We seek the thickness of a film with (11-20) faces at which TaNb2P3 (P-6m2) has a work function of 4.39 eV, to within 0.02 eV, and we use PBE in GPAW to find it. The calculations cover only the settings 5, 6.7, 8.3 and 10 Å.

A first calculation at 8.3 Å returns 4.09 eV. We are below the target but cannot yet tell which way to move, so we calculate at 5 Å as well. This gives 4.38 eV. After two runs, the setting 5 Å yields 4.38 eV and so meets the target.